Biaxial strain in the (0001) plane and the in-plane stress of CdH2O2 (P-3m1)

The task is to find the biaxial strain in the (0001) plane that brings the in-plane stress of CdH2O2 (P-3m1) to 1.657 GPa. A deviation of up to 0.200 GPa is accepted. We use LDA in CP2K. Only the settings -1, -0.5, +0.5 and +1 % are available for runs.

At −0.5 %, the first run yields −0.816 GPa. The value so far is too low. It is known that more stretching needs more tensile stress. The next run therefore used +0.5 % and gave 0.805 GPa. Drawing a straight line through the last two results gives about +1.03 %. The run at +1 %, the nearest setting, yields 1.582 GPa. This matches the target within the tolerance, so the search ends after three runs.